For WTe2 (P6_3/mmc), the number of layers giving a minimum direct gap of 1.034 eV within 0.004 eV is searched for, using rev-vdW-DF2 as implemented in VASP 6.6.1. The settings considered here are restricted to 1, 2, 3 and 4 layers.

An initial run is made at 3 layers and results in 1.044 eV. The result exceeds the target. A second run, at 1 layer, is needed to establish the direction, and it gives 1.124 eV.

The last step went in the wrong direction, so 4 layers, on the other side, is tried next. It gives 1.035 eV. The target is thus reached within the tolerance, and the search was completed after three runs.